# Finding the biaxial strain in the (001) plane that gives La2Ti2O7 (Cmc2_1) a chosen volume per atom

This search looks for the biaxial strain in the (001) plane that gives La2Ti2O7 (Cmc2_1) a volume per atom of 12.78 Å³, to within 0.02 Å³. Each run is a PET-MAD-S 1.6 calculation in UPET 0.3.1. Runs can be made at 0, +1, +2 and +3 % only.

A first calculation at 0 % yields 12.65 Å³. The result so far was too low. Since stretching a crystal usually gives it more volume, the next run used +1 %. It gave 12.78 Å³. The result lies within the tolerance. No further runs were needed.